# Finding a crystal with a wanted Debye temperature among crystals of four elements

The question is which of 11 crystals of four elements has a Debye temperature of 436.23 K, within 10.00 K. We calculate the Debye temperature with PBEsol in the unnamed plane-wave code, one candidate at a time.

For each candidate, the volume per atom is known from previous calculations, as listed below.

| candidate | structure | volume per atom (Å³) |
|---|---|---|
| Ni2Pd2SiGe | P4mm | 12.8 |
| Mg2GeSnP4 | I-4 | 23.4 |
| Zr2Ta2VN5 | P-6m2 | 10.7 |
| Ba2FePbO6 | Fm-3m | 13.7 |
| TiMnRhGe | F-43m | 12.9 |
| MgCd5Te4Se2 | P3m1 | 31.9 |
| HfVWC3 | P3m1 | 10.3 |
| LuScAs2O8 | I-4m2 | 12.0 |
| TiAlCuRh | P4mm | 13.6 |
| Sc4Au4Ge3Sn | P-43m | 20.4 |
| Y3Sc2GaN6 | C2/m | 12.6 |

Among crystals of four elements, a larger volume per atom has mostly gone together with a lower Debye temperature in earlier results. That trend helps decide which candidate to try next.

We started with TiMnRhGe, which gives 492.88 K.

Since the value is too high, we picked Ba2FePbO6, which has a larger volume per atom of 13.7 Å³. The result is 424.19 K.

The target lies higher, so we went to a crystal with a smaller volume per atom: TiAlCuRh, at 13.6 Å³, which gives 431.41 K.

That matches the target of 436.23 K within the tolerance, and the search ends after three runs.